Which of 11 crystals that contain phosphorus has a Young's modulus of 68.0 GPa, within 3.0 GPa? The Young's modulus is calculated with PET-MAD-S 1.6 in UPET 0.3.1, one candidate at a time.

The table gives the mean nearest-neighbour distance of the candidates, known from earlier calculations.

```
candidate          mean nearest-neighbour distance (Å)
In5AsP4 (Imm2)                                   2.564
Al4AsP3 (P-4m2)                                  2.387
Al2GaSbP2 (P3m1)                                 2.411
GaIn2Sb2P (P3m1)                                 2.617
In3SbP2 (C222_1)                                 2.607
AlIn2SbP2 (I-4m2)                                2.533
Na2SbPN4 (I-4)                                   1.892
In4As3P (Pmm2)                                   2.601
Al2GaIn2B3P8 (Pm)                                2.175
Ta2PN2Cl (Pc)                                    2.222
In4AsP2N (P-42m)                                 2.365
```

Among crystals that contain phosphorus, a larger mean nearest-neighbour distance has mostly gone with a lower Young's modulus in earlier results, and the search uses this as a guide.

The search starts with Al2GaSbP2, which gives 97.1 GPa.

To lower the result, a crystal with a larger mean nearest-neighbour distance is taken: In4As3P (2.601 Å). Its result is 66.1 GPa.

This is the crystal that was looked for, and the search stops here.